This example shows how to search 10 crystals that contain antimony for an effective electron mass of 0.40 mₑ, to within 0.02 mₑ, by calculating the effective electron mass of one candidate at a time with PBE in GPAW. Before these calculations, the crystal structures were relaxed with a different method, PBEsol. Earlier calculations provide the following values of the minimum direct gap for the candidates.

| candidate | structure | minimum direct gap (eV) |
|---|---|---|
| BSbO4 | I4_1/amd | 1.693 |
| AlBSbP | P3m1 | 1.295 |
| Sr2GaSbO6 | Fm-3m | 1.116 |
| AlGaInSb3 | Cm | 0.353 |
| TaV2SbO10 | P4 | 2.271 |
| Al3GaSb2As2 | Pmm2 | 0.551 |
| Cd2Sb2O7 | Fd-3m | 0.764 |
| TaSbO4 | Cmmm | 0.867 |
| AlSbP2 | Cm | 0.672 |
| Ta3SbO10 | Pmm2 | 1.982 |

In earlier results for crystals that contain antimony, the minimum direct gap and the effective electron mass mostly rise together, with a larger minimum direct gap going with a larger effective electron mass. This tells us which candidate to pick.

1. Our first calculation is for TaV2SbO10, and it gives 1.27 mₑ.
2. That is too high, so we pick a crystal with a smaller minimum direct gap: AlSbP2, whose minimum direct gap is 0.672 eV. It gives 0.25 mₑ.
3. The last two results define a straight line that reaches the target at a minimum direct gap of about 0.907 eV. TaSbO4, with 0.867 eV, is the closest of the remaining crystals, and it gives 0.41 mₑ.

That falls within the tolerance, so the search among the crystals is complete.